## Searching among crystals of space group R32 for a crystal with a chosen formation energy

Target for this search: a formation energy of -2.5074 eV/atom, within 0.1000 eV/atom, among 12 crystals of space group R32. Candidates are calculated in turn with r2SCAN in the unnamed code.

The table gives the known mean atomic mass of every candidate.

| candidate | mean atomic mass (u) |
|---|---|
| SrGeO3 | 42 |
| Ba6Ni5O15 | 52 |
| Cu5Sn | 73 |
| YGaO3 | 41 |
| BaHfAl2O6 | 47 |
| Ba6Pd5O15 | 61 |
| MgZrAl2O6 | 27 |
| Pd5Sn | 108 |
| Al2Ru3Mo3 | 81 |
| Ba6Pt5O15 | 78 |
| Hf3W3Sb2 | 166 |
| AlInO3 | 38 |

Among crystals of space group R32, a higher mean atomic mass has mostly gone with a higher formation energy in earlier results, and the choice here follows this.

The first candidate is Ba6Pd5O15, with a formation energy of -1.7349 eV/atom. Since the result is too high, AlInO3 is chosen next for its lower mean atomic mass of 38 u, and it gives -2.4756 eV/atom. Being within the tolerance, this crystal concludes the search.